The strain along [1-100] under uniaxial stress is varied until the uniaxial stress of Li3N (P6_3/mmc) comes to -2.84 GPa, within 0.50 GPa. The runs use PBEsol in Quantum ESPRESSO. Only -3, -1.5, +1.5 and +3 % are possible as settings for the runs.

A first run at +1.5 % gives 1.42 GPa. The current result is too high, and more stretching needs more tensile stress. The search therefore continues with -3 %, which gives -4.26 GPa. By a linear estimate from the last two runs, the target lies at about -1.9 %. The next run uses the nearest setting, -1.5 %, and gives -1.90 GPa. The search ends without a match. Between -3 % and -1.5 %, two adjacent settings, the result passes -2.84 GPa, yet neither lands within the tolerance. -1.5 % comes closest, giving -1.90 GPa. Interpolating linearly between them gives a setting of about -2.1 %.